Finding the right biaxial strain in the (0001) plane for the electronic permittivity of CsMgCl3 (P6_3/mmc)

Our aim was to tune the biaxial strain in the (0001) plane until the electronic permittivity of CsMgCl3 (P6_3/mmc) came within 0.01 of 2.75. All runs were done in VASP with PBE. The calculations could be done at -3.6, -2.4, -1.2 and 0 % only.

The run at 0 % comes out at 2.62.

The value from the first run, at the extreme setting, was too low. With only one direction left to go, we moved on to -1.2 %. This run gave 2.67.

The linear estimate from the last two runs is about -3.1 %. We used -3.6 %, the nearest available setting, which gives 2.75.

We stopped here, since this result is within the tolerance. In total the search took three runs.